A target formation energy among crystals of four elements

We searched 9 crystals of four elements for a formation energy of -0.88 eV/atom (tolerance 0.08 eV/atom), calculating one candidate after another with PBEsol in VASP 6.6.1. Earlier calculations give the mean nearest-neighbour distance of each candidate:

| candidate | structure | mean nearest-neighbour distance (Å) |
|---|---|---|
| Hf4CoIr3Sb4 | P-43m | 2.65 |
| LiMnPO4 | Pnma | 1.71 |
| La3Fe4Os4B6 | Fmm2 | 2.23 |
| ZrHf2GeO8 | P-4m2 | 2.00 |
| MgZn2Hg3Te6 | P3m1 | 2.73 |
| K2VAgTe4 | Fddd | 2.80 |
| Ca2TaBiO6 | P4/mmm | 2.22 |
| Sc2Ag2TeSe3 | Fmm2 | 2.60 |
| TaGeSn2O8 | Pmm2 | 1.99 |

Among earlier results for crystals of four elements, those with a larger mean nearest-neighbour distance mostly have a higher formation energy, which guides the choice here.

1. We began with MgZn2Hg3Te6, which gives -0.31 eV/atom.
2. The result is above the target, so we moved to Sc2Ag2TeSe3, whose mean nearest-neighbour distance is smaller at 2.60 Å. It gives -0.83 eV/atom.

This is the crystal sought, so the search ends here.